We look for the biaxial strain in the (100) plane at which Ga8Se5S3 (Cm) has a volume per atom of 23.101 Å³, within 0.070 Å³. The runs use r2SCAN+D3(BJ) in VASP 6.6.1. We can only run the calculations at -3.6, -2.4, -1.2 and 0 %.

The first run, at 0 %, gives 23.340 Å³. Because stretching a crystal usually gives it more volume, a result that is too high calls for a move toward -1.2 %. That run gives 22.970 Å³. Between -1.2 % and 0 % there is no further setting to try. Their results enclose the target of 23.101 Å³, yet neither meets the tolerance. The best is -1.2 %, at 22.970 Å³. A linear estimate puts the target at about -0.8 %.